The question is at which biaxial strain in the (001) plane the volume per atom of Ca2TiSiO6 (Fm-3m) reaches 10.620 Å³, within 0.020 Å³. I answered it with rigid-ion Morse calculations in LAMMPS. The set of possible settings is fixed: 0, +1.5, +3 and +4.5 %.

I started at 0 %, which gives 10.486 Å³. So far the value is too low. The next setting follows from the fact that stretching a crystal usually gives it more volume, which points to +1.5 %. Its result is 10.621 Å³. That meets the target within the tolerance, and the search ends there.